The question addressed was which of 14 crystals that contain aluminium would have a minimum optical phonon frequency of 55.89 cm⁻¹ with a tolerance of 3.00 cm⁻¹. Calculations with PET-OMat-S in UPET 0.3.1 were performed on one candidate at a time.

Values of the bulk modulus for each candidate were available from earlier calculations and are listed in the following table.

| candidate | structure | bulk modulus (GPa) |
|---|---|---|
| Al5Co2NiIr2 | P2/m | 188 |
| Al5InAs4P2 | Pmm2 | 68 |
| HfTaAl3C4 | P-6m2 | 199 |
| AlNiPt | P3m1 | 172 |
| Li2AlGaTe4 | Pc | 27 |
| Al3CoCuRu | Amm2 | 159 |
| Al3In3Co2Ag2 | Pm | 85 |
| Al3In2P5 | Imm2 | 73 |
| AlGa2In2N5 | I-4m2 | 149 |
| TiTaAl8Co2 | Imm2 | 124 |
| MgAl4As4Se | R3m | 62 |
| Al3B2P5 | R3m | 100 |
| AlGa5As5N | Pm | 69 |
| Al5AsP3N | Imm2 | 90 |

The choice of candidates was guided by earlier results for crystals that contain aluminium, in which the minimum optical phonon frequency was mostly higher where the bulk modulus was higher. The first candidate was AlNiPt, whose minimum optical phonon frequency came out as 86.74 cm⁻¹. To lower the result, a candidate with a lower bulk modulus was selected, namely Al3B2P5 (100 GPa). It gave 76.70 cm⁻¹. Being too high, the result led to the choice of MgAl4As4Se, a crystal with a lower bulk modulus of 62 GPa, which yielded 41.99 cm⁻¹. A straight line through the last two results put the target at a bulk modulus of about 77 GPa. Of the candidates left, Al3In2P5 came nearest, at 73 GPa, and it gave 61.74 cm⁻¹. By a linear estimate from the two latest results, the target corresponds to a bulk modulus of about 70 GPa. The closest remaining candidate, AlGa5As5N at 69 GPa, yielded 50.33 cm⁻¹. The search ended without a match. The results so far, together with the rule that guided the search, placed the bulk modulus of the wanted crystal between 69 GPa and 73 GPa, but none of the untried candidates had a bulk modulus in that range. The closest result was that of AlGa5As5N, at 50.33 cm⁻¹.